Search for a given effective electron mass among crystals of space group Pmn2_1

Which of 10 crystals of space group Pmn2_1 has an effective electron mass of 0.91 mₑ, within a tolerance of 0.03 mₑ? To answer this, the effective electron mass is computed for each candidate in turn with r2SCAN in the unnamed plane-wave code. For each candidate the band gap is known from prior calculations, as set out below.

| candidate | band gap (eV) |
|---|---|
| CsRbPb2Br6 | 3.2 |
| FeAg2GeSe4 | 0.4 |
| FeAsI | 0.6 |
| CsRbPb2I6 | 2.9 |
| ScTaO4 | 4.7 |
| Zr2SO3 | 1.5 |
| Li3TaO4 | 6.0 |
| ZnHgSe2 | 0.3 |
| CsRbPb2Cl6 | 3.7 |
| GaInAs2 | 0.3 |

For crystals of space group Pmn2_1, the band gap and the effective electron mass have been found to rise together in most cases, which informs the selection of the next candidate.

For ZnHgSe2, the first candidate, the effective electron mass is found to be 0.04 mₑ. The value lies below the target. The next candidate is therefore CsRbPb2Cl6, with a larger band gap of 3.7 eV, and its calculation yields 0.85 mₑ. As the result is too low, ScTaO4 is chosen next, its band gap of 4.7 eV being larger. It produces 0.91 mₑ. Accordingly, this is the crystal sought, and no further candidates need to be examined.